Crystals of two elements: looking for a given linear thermal expansion coefficient at 300 K

The task is to find which of 9 crystals of two elements has a linear thermal expansion coefficient at 300 K of 4.74 ×10⁻⁶/K, within 0.40 ×10⁻⁶/K. We calculate the linear thermal expansion coefficient at 300 K for one candidate at a time with PBEsol in VASP 6.6.1. We start from the shear modulus of each candidate, which earlier calculations provide. The table shows the values.

\begin{tabular}{lr}
\hline
candidate & shear modulus (GPa) \\
\hline
TaN (I4\_1md) & 270.0 \\
CoSe2 (Pnnm) & 62.4 \\
Al3W2 (I4/mmm) & 65.0 \\
GaN (P4\_2/mnm) & 88.4 \\
K3Sb (P6\_3/mmc) & 6.8 \\
Ti2Sn (P6\_3/mmc) & 64.7 \\
TaW (Fd-3m) & 86.7 \\
NiBi (NiAs type) & 44.2 \\
FeS2 (Pa-3) & 151.8 \\
\hline
\end{tabular}

We can use a trend from earlier results here. For crystals of two elements, those with a higher shear modulus mostly have a smaller linear thermal expansion coefficient at 300 K.

1. First we calculate K3Sb and get 30.04 ×10⁻⁶/K.
2. Since the result is too high, the next candidate should have a higher shear modulus. We take TaN (270.0 GPa) and get 4.21 ×10⁻⁶/K.
3. The value is below the target, so we go to a lower shear modulus. FeS2, with 151.8 GPa, gives 7.21 ×10⁻⁶/K.

After three runs, the search ends without a match. Going by the results so far and the rule we used to choose candidates, the crystal we want should have a shear modulus between 151.8 GPa and 270.0 GPa, but none of the untried candidates falls in that range. The closest result was the one for TaN, at 4.21 ×10⁻⁶/K.